The question addressed here is which strain along [010] under uniaxial stress gives TaNbP2 (Imm2) a volume per atom of 15.702 Å³, to within 0.010 Å³. Runs are carried out with WC in SIESTA 5.4.2. It should be borne in mind that the workflow permits runs at 0, +1.5, +3 and +4.5 % alone.

The first run, at 0 %, gives 15.624 Å³. It is known that stretching a crystal usually gives it more volume. With the present value too low, the search therefore moves to +1.5 %, which returns 15.705 Å³. The result is within tolerance, which concludes the search. If the runs are interpolated, 15.702 Å³ itself would be reached at about +1.44 %.